### Finding the biaxial strain in the (001) plane that gives SiC7 (P-43m) the wanted minimum direct gap

Question: at which biaxial strain in the (001) plane does SiC7 (P-43m) reach a minimum direct gap of 3.60 eV, to within 0.03 eV? The answer comes from G0W0@PBE calculations run in VASP 6.6.1. The structures used here come from an earlier relaxation with PBE. We only have calculations at 0, +0.8, +1.6 and +2.4 %, so those are the settings to choose from.

A first calculation at +2.4 % comes out at 3.43 eV.
At the end of the range, the first run gave a value that is too low. That leaves settings on one side only. Next is +0.8 %, which gives 3.80 eV.
Drawing a straight line through the last two results puts the target near +1.66 %. The nearest setting we can use is +1.6 %, with a result of 3.61 eV.
That counts as a match for the target, and the search ends here after three runs.